## Finding the pressure that gives SeC2S2N2 (Pnma) a target minimum direct gap

At which pressure does the minimum direct gap of SeC2S2N2 (Pnma) reach 2.48 eV, within 0.01 eV? We answer this with r2SCAN+D4 calculations in the unnamed code. Our choice is restricted to 0, 0.5, 1 and 1.5 GPa, because these are the only settings at which a run can be done.

We begin with 0 GPa, which gives 2.61 eV. With the first run at one end of the range giving too high a value, the search can only continue toward the other end. The next step is 1 GPa, which yields 2.51 eV.

From the last two runs, a straight line suggests 1.30 GPa. We take the nearest available setting, 1.5 GPa, and obtain 2.47 eV. Since this lies within the tolerance, we stop here.